### Search over strain along [001] under uniaxial stress for a target volume per atom in FeCo (Cmmm)

Calculations with LDA in CP2K 2026.2 were run to find the strain along [001] under uniaxial stress that brings the volume per atom of FeCo (Cmmm) to 10.68 Å³, within 0.01 Å³. Runs are restricted to 0, +0.75, +1.5 and +2.25 %, and no intermediate settings can be computed.

With the first setting, +2.25 %, the value is 10.74 Å³. It is known that stretching a crystal usually gives it more volume. As the current value is too high, the next setting is +1.5 %, and it gives 10.71 Å³. According to a straight line through the last two runs, about +0.75 % should meet the target. The run at +0.75 %, the closest setting, gives 10.68 Å³. With this, the search is complete after three runs.